Which pressure gives Ti6Nb2Si7Ge (Pmmm) a lattice parameter a of 3.604 Å, within 0.002 Å? To find out, we ran optB88-vdW calculations in SIESTA at several settings. The calculations are restricted to the following settings: 0, 2, 4 and 6 GPa.

At 0 GPa, the starting point, the result is 3.619 Å. With the value too high, the choice of the next setting follows from the fact that pressure usually shortens the lattice parameters. Accordingly, 2 GPa is tried next, and it yields 3.605 Å. This lies within the tolerance, which completes the search.